Finding the biaxial strain in the (001) plane that gives SnSiO4 (Cmmm) a chosen minimum direct gap

The aim is to find the biaxial strain in the (001) plane at which SnSiO4 (Cmmm) has a minimum direct gap of 2.24 eV, within 0.03 eV. Each run is a PBEsol calculation in VASP. The available settings are -3, -2, -1 and 0 %, and no others can be run.

The first run, at 0 %, gives 2.07 eV.

The result of the first run, taken at an end of the available settings, is too low. This leaves the settings on one side only. With -1 %, the calculation gives 2.24 eV. This is within the tolerance, and the search ends after two runs.